### Looking through films that contain tungsten for a set value of density of states near the Fermi level

Among 9 films that contain tungsten, we look for one with a density of states near the Fermi level of 0.550 states/eV per atom, to within 0.020 states/eV per atom. Each candidate is calculated in turn, with PBEsol in the unnamed plane-wave code. From earlier calculations we already know the mean nearest-neighbour distance of each candidate:

| candidate | crystal structure | film | mean nearest-neighbour distance (Å) |
|---|---|---|---|
| WSiC2(11-20) | P3m1 | 6.2 Å | 1.877 |
| TiWSi2Ge2(110) | F222 | 8.2 Å | 2.525 |
| TiWPC(11-20) | R3m | 6.3 Å | 2.161 |
| Ni5Pt2W3(110) | – | 9 Å, Pt at the surface | 2.547 |
| WMoN2(11-20) | P3m1 | 7.3 Å | 1.975 |
| Ti2Ta5W5Mo3(100) | – | 8 Å, Ti at the surface | 2.614 |
| Ta3WMo2(110) | P4/mmm | 9.0 Å | 2.710 |
| NbWMo(001) | – | 10 Å, Mo at the surface | 2.697 |
| WMo2(001) | Cmcm | 11.1 Å | 2.655 |

We can use a trend from earlier results. For films that contain tungsten, the density of states near the Fermi level is mostly higher where the mean nearest-neighbour distance is larger.

We begin with WSiC2(11-20), which gives 0.285 states/eV per atom. That is too low, so next we take a crystal with a larger mean nearest-neighbour distance: TiWPC(11-20), whose mean nearest-neighbour distance is 2.161 Å. It gives 0.710 states/eV per atom. Going by a straight line through the last two points, a mean nearest-neighbour distance of about 2.054 Å should hit the target. The nearest candidate left is WMoN2(11-20) (1.975 Å), giving 0.462 states/eV per atom. Let's close this search. Our rule and the runs so far tell us the right crystal should sit between 1.975 Å and 2.161 Å in mean nearest-neighbour distance. There is no remaining candidate in that interval. Of everything we computed, WMoN2(11-20) came closest, with 0.462 states/eV per atom.